**Electron affinity of CdTe (wurtzite) as a function of thickness of a film with (10-10) faces**

For CdTe (wurtzite), we searched for the thickness of a film with (10-10) faces at which the electron affinity equals 4.22 eV to within 0.03 eV, using PBEsol+D3(BJ) as implemented in VASP. We did not relax the structures again. They had already been relaxed with PBE. Only the settings 4, 8.1, 12.1 and 16.2 Å are accessible in these calculations.

Starting at 16.2 Å, we obtain 4.34 eV. Because the first run was made at an extreme setting and its value came out too high, the search can move in one direction only. With 12.1 Å, the result is 4.22 eV. With this, the target of 4.22 eV is met within the tolerance, and the search is finished after two runs.